We look for the biaxial strain in the (001) plane at which MnCoPt2B2 (Cm) has a volume per atom of 11.13 Å³, within 0.02 Å³. All runs use SevenNet-l3i5 in SevenNet. The available settings are limited to 0, +1.2, +2.4 and +3.6 %.

The first run, at 0 %, gives 10.98 Å³. So far the result is too low, and stretching a crystal usually gives it more volume. The search therefore moves to +1.2 %, giving 11.12 Å³. This is close enough to the target, and the search ends after two runs.